At which biaxial strain in the (010) plane does the in-plane stress of In4AsP3 (Cm) come to 0.582 GPa, within 0.100 GPa? Calculations with PET-OMAD-S in UPET 0.3.1 are used to answer this. Calculations are available only at the following settings: -1, -0.5, +0.5 and +1 %.

The search begins at -1 %, which gives -1.227 GPa. Because more stretching needs more tensile stress, a value that is too low points the search towards -0.5 %, where the result is -0.634 GPa. On a straight line through the two latest runs, the target falls at about +0.53 %. At +0.5 %, the nearest setting, the value is 0.563 GPa. That is close enough to 0.582 GPa, and no further runs are made. In total three runs were needed.